This section searches 9 crystals that contain gallium for one with a band gap of 2.627 eV, within 0.030 eV, calculating one candidate at a time with PBE0@PBE in GPAW 26.7.0. All calculations use structures relaxed beforehand with PBEsol.

Below, each candidate appears with its known mean atomic mass.

| candidate | structure | mean atomic mass (u) |
|---|---|---|
| Al2Ga2AsP3 | Amm2 | 45.16 |
| AlGa4InAs6 | Cm | 72.52 |
| AgGaS2 | P-4m2 | 60.43 |
| Al2Ga2InN5 | R3m | 37.83 |
| AlGaIn2N4 | Pm | 47.80 |
| AlGa5As6 | P3m1 | 68.76 |
| AlGaIn2N4 | I-4 | 47.80 |
| AlGaIn2Se6 | P1 | 80.02 |
| Al2GaAs2P | P3m1 | 50.75 |

In earlier results for crystals that contain gallium, those with a higher mean atomic mass were mostly the ones with a smaller band gap. This is used to pick the next candidate.

1. Starting with AlGaIn2N4 (Pm), the calculation gives 2.386 eV.
2. Since the result is too low, the next candidate has a lower mean atomic mass. Al2Ga2InN5, with 37.83 u, gives 3.415 eV.
3. The last two results, joined by a straight line, point to a mean atomic mass of about 45.46 u. Taking Al2Ga2AsP3 (45.16 u), the closest remaining, gives 2.639 eV.

This is the crystal that was looked for, and the search ends here.